I want to find, among 12 crystals that contain zinc, one with a band gap of 4.008 eV, within 0.100 eV. I compute the candidates one after another with r2SCAN+D4 in VASP. For the structures, I used those obtained earlier by relaxation with PBEsol.

I use the known mean atomic mass of each candidate, given in this table:

| candidate | mean atomic mass (u) |
|---|---|
| ZnSe (wurtzite) | 72 |
| ZnCdC2O6 (R-3) | 30 |
| MgZn3O4 (P3m1) | 36 |
| ZnBe3Te4 (P-43m) | 75 |
| CaZnCd2O4 (Amm2) | 49 |
| SrZn2Sb2 (P-3m1) | 92 |
| ZnAl2 (CdI2 type) | 40 |
| LiZnPS4 (I-4) | 33 |
| MgZnO2 (R-3m) | 30 |
| Zn2Cd5Se6S (R3m) | 86 |
| MgZnTe2 (R3m) | 86 |
| Zn3BeTe4 (P-43m) | 89 |

Guide for the search: among crystals that contain zinc, earlier results show that a higher mean atomic mass mostly comes with a smaller band gap. For the first candidate, ZnAl2, the result is 0.000 eV. Since the result falls short of the target, I choose ZnCdC2O6, with a lower mean atomic mass of 30 u. It yields 3.972 eV. This is the crystal sought. The search is complete.